Biaxial strain in the (100) plane required for a target minimum direct gap in Ta3VO10 (Pm)

At which biaxial strain in the (100) plane does the minimum direct gap of Ta3VO10 (Pm) come to 1.86 eV, within 0.02 eV? Calculations with r2SCAN in the unnamed plane-wave code answer this. Calculations can be run only at the following settings: -1.5, -0.75, 0, +0.75 and +1.5 %.

We start at 0 %, which gives 1.95 eV. The value is too high, and a single run does not indicate the direction. A second run at +1.5 % therefore follows, and it gives 1.81 eV. A linear estimate from the last two runs puts the target at about +0.96 %. We run the nearest available setting, +0.75 %, and get 1.87 eV. The value falls within the tolerance of the target, which completes the search in three runs.